Screening crystals that contain scandium for a specified effective electron mass

Which of 10 crystals that contain scandium has an effective electron mass of 0.47 mₑ, to within 0.02 mₑ? To answer this, the effective electron mass is calculated with PBE in GPAW for one candidate at a time. The geometries were not optimised in this step, having previously been relaxed with PBEsol. The table below lists the band gap of each candidate, taken from earlier calculations.

| candidate | structure | band gap (eV) |
|---|---|---|
| ScAlP2 | P-4m2 | 1.004 |
| Sc3GaIn2N6 | P2/m | 1.360 |
| ScZn2GaIn2O8 | Pm | 1.637 |
| ScTaSi2O8 | I-4m2 | 3.718 |
| YScIn2N4 | Pmm2 | 1.493 |
| YScH6O6 | P-6 | 4.268 |
| MgSc2Ga2CdO8 | Pm | 2.476 |
| YScAl2N4 | Pmm2 | 0.813 |
| ScInN2 | I-42d | 1.907 |
| ScIn3N4 | Cm | 0.821 |

For crystals that contain scandium, earlier results suggest that a larger band gap usually accompanies a larger effective electron mass, and the candidates are chosen with this in mind.

The search begins with YScIn2N4, whose effective electron mass is calculated to be 0.23 mₑ.

Since the value falls short of the target, the next candidate should have a larger band gap. The choice falls on ScInN2 (1.907 eV), which gives 0.46 mₑ.

This crystal is therefore the one sought, and the search ends.